Required biaxial strain in the (001) plane for a given birefringence of AlBN2 (P-4m2)

For AlBN2 (P-4m2) I looked for the biaxial strain in the (001) plane that gives a birefringence of 0.0321, accepting a deviation of up to 0.0040. The calculations were done with LDA in Quantum ESPRESSO 7.5. Only the following settings can be run: -3.6, -2.4, -1.2 and 0 %.

The first run, at -2.4 %, gives 0.0412. The result lies above the target. To see which way the value moves, I made a second run at -1.2 %. It comes out at 0.0237. No setting meets the target. The target of 0.0321 lies between the results for -2.4 % and -1.2 %, which are neighbours, but neither is within tolerance. The closest is -1.2 % with 0.0237. A straight line between the two results reaches 0.0321 at about -1.8 %.